We search 8 crystals with the Heusler structure that contain rhodium for one with a bulk modulus of 115.68 GPa to within 2.00 GPa, running PET-OMAD-S calculations in UPET one candidate at a time. Earlier work has given us the mean nearest-neighbour distance for all candidates, shown in the following table.

| candidate | mean nearest-neighbour distance (Å) |
|---|---|
| LiAl2Rh | 2.59 |
| LiGa2Rh | 2.59 |
| LiSc2Rh | 2.80 |
| Ga2RhRu | 2.59 |
| Al2CuRh | 2.57 |
| Mg2AgRh | 2.74 |
| LiZn2Rh | 2.57 |
| LiIn2Rh | 2.78 |

In earlier results for crystals with the Heusler structure that contain rhodium, mean nearest-neighbour distance and bulk modulus mostly move in opposite directions: a larger mean nearest-neighbour distance tends to mean a lower bulk modulus.

First up is Mg2AgRh. Its bulk modulus is 94.06 GPa. We need to go up, so we try a smaller mean nearest-neighbour distance: LiAl2Rh at 2.59 Å, which gives 116.14 GPa. This is close enough, so the search ends with this crystal after two runs.